**Adjusting the biaxial strain in the (001) plane to obtain a chosen effective hole mass for SiGe2SnO8 (Cmm2)**

At which biaxial strain in the (001) plane does the effective hole mass of SiGe2SnO8 (Cmm2) come to 1.359 mₑ, within 0.007 mₑ? This is determined here by calculations with vdW-DF-cx, carried out in SIESTA. The geometries of the crystals come from an earlier relaxation with PBE. Only the settings -2, -1, 0, +1 and +2 % were available for the runs.

A first calculation at 0 % returns 1.431 mₑ. The value is above the target. Since one run alone does not indicate the direction, a second calculation follows at +1 %, yielding 1.440 mₑ. The result moved away from the target, and the search turns to −2 %, on the opposite side, which yields 1.359 mₑ. This is within the tolerance of the target, so the search ends here.